This section looks for the pressure that brings the volume per atom of Na (bcc) to 29.7 Å³ within 0.6 Å³. Each run is an r2SCAN+D3(BJ) calculation in VASP. Runs can only be done at the following settings: 0, 2, 4 and 6 GPa.

Our starting point is 4 GPa, with a result of 26.8 Å³.

The result so far is too low. Since pressure lowers the volume per atom, the next run uses 0 GPa, which gives 37.1 Å³.

From the last two runs, a linear estimate puts the target at roughly 2.9 GPa. We run at 2 GPa, as close as we can get, and obtain 30.1 Å³.

That is close enough to 29.7 Å³, and the search ends after three runs.